Finding the strain along [001] under uniaxial stress at which AgAuPb3 (C2) reaches a given volume per atom

At which strain along [001] under uniaxial stress does the volume per atom of AgAuPb3 (C2) reach 26.425 Å³, within 0.010 Å³? Calculations with r2SCAN in the unnamed plane-wave code answer this. The possible settings are -4.5, -3, -1.5 and 0 %, and no others.

First result: 26.462 Å³, at -4.5 %.

With the first run at an extreme setting and its value too high, the search can only continue to one side. -3 % gives 26.431 Å³. That is within tolerance, so no further run is needed. The search took two runs.